The task was to set the thickness of a film with (100) faces so that YScSb (P4/nmm) had a work function of 3.511 eV, within 0.004 eV. Calculations with r2SCAN+SOC in the unnamed code answered it. The available settings were 4.3, 6.4, 8.6 and 10.7 Å. No others could be used.

We started at 10.7 Å. The result was 3.549 eV. The first run sat at the edge of the available settings, and its value came out too high. That left one side to search. 8.6 Å came next and gave 3.518 eV.

Still short of the target, but in the right direction. We continued to 4.3 Å, which gave 3.407 eV. The runs at 4.3 Å and 8.6 Å bracketed the target. The next run was at 6.4 Å, in between. It gave 3.508 eV. This lay within the tolerance of the target, so we stopped.